**Which of the crystals of three elements has the wanted maximum lasting d-shell moment**

Which of 9 crystals of three elements has a maximum lasting d-shell moment of 1.2 μB, within 0.1 μB? To find out, I calculated the maximum lasting d-shell moment with PBEsol+DMFT in w2dynamics 1.1.5 on the bands of Quantum ESPRESSO 7.5 for one candidate after another. The structures used here had already been relaxed with r2SCAN. The DMFT results are for the paramagnetic state at 600 K. From earlier calculations I already have the maximum instantaneous d-shell moment of every candidate. They are listed here:

| candidate | structure | max. instantaneous moment of a d shell (μB) |
|---|---|---|
| AlNiCu2 | P4/mmm | 0.94 |
| Co6NiPt | Pmm2 | 1.69 |
| TaNbB2 | P4/mmm | 1.64 |
| Mn2SiGe | P2_1 | 2.23 |
| Cr5AlSi4 | P4/mmm | 2.71 |
| CuGeO3 | R-3 | 0.97 |
| LuMoO4 | Cmmm | 1.65 |
| Nb2SeS | Pmm2 | 1.73 |
| VCo2Si2 | I4/mmm | 2.08 |

In my earlier results for crystals of three elements, those with a larger maximum instantaneous d-shell moment mostly also have a larger maximum lasting d-shell moment. I used this to guide the choice, but only within crystals of three elements. The search began with AlNiCu2, which gave a maximum lasting d-shell moment of 0.1 μB. Too low. I picked VCo2Si2 next, with a larger maximum instantaneous d-shell moment of 2.08 μB, and obtained 0.7 μB. The value lies below the target, so I went on to Cr5AlSi4, whose maximum instantaneous d-shell moment is larger (2.71 μB). It gave 2.0 μB. Following a straight line through the last two results leads to a maximum instantaneous d-shell moment of about 2.32 μB. I ran Mn2SiGe, the nearest remaining candidate at 2.23 μB, and obtained 1.2 μB. This crystal is the one I was looking for, so the search ends here.